We look for a crystal with a volume per atom of 24.213 Å³, within 0.800 Å³, among 12 crystals of three elements, calculating one candidate after another with PBE+D3 in CP2K.

Each candidate comes with a known mean atomic mass, listed here:

```
candidate        mean atomic mass (u)
Mg2ZnO3 (P-3m1)                    27
MgAl2Cu (Cmcm)                     35
Hg2TeSe (R3m)                     152
SiGeO4 (Pc)                        27
CuAg5Sn2 (Pm)                     105
Ag2IBr (P4/nmm)                   106
ZnCd3O4 (C2/m)                     58
MgZnO2 (Cmmm)                      30
HgPbS2 (R3m)                      118
Ca4BiAs (I4mm)                     74
AlB3N4 (Imm2)                      14
GeSnO4 (C2)                        43
```

Previous results for crystals of three elements suggest a useful rule: where the mean atomic mass is higher, the volume per atom is mostly larger too. The search makes use of this.

First up is SiGeO4: its volume per atom comes out at 14.485 Å³. The result falls short, pointing to a crystal with a higher mean atomic mass. We take CuAg5Sn2, at 105 u, and obtain 18.122 Å³. The last result is too low. Going to a higher mean atomic mass means Hg2TeSe, with 152 u, and its result is 32.639 Å³. From the last two results, the linear estimate is a mean atomic mass of about 125 u. HgPbS2 comes nearest among those not yet tried, with 118 u, and gives 24.005 Å³. That settles it: this is the crystal that meets the target of 24.213 Å³.